Calculations with PBE in Quantum ESPRESSO were used to determine the biaxial strain in the (0001) plane at which the volume per atom of Al2O3 (R3m) reaches 9.08 Å³, within 0.02 Å³. No settings other than -3, -2, -1 and 0 % were considered in the calculations.

First, a run at 0 % is performed, giving 9.35 Å³. The next run used -1 %, which gave 9.21 Å³. This setting was chosen on the side indicated by physics, since stretching a crystal usually gives it more volume and the preceding value was too high.

The target is estimated at about -1.9 % by a straight line through the two latest runs. The nearest setting that can be used is -2 %, and it gives 9.07 Å³. This value lies within the tolerance, so the search was concluded after three runs.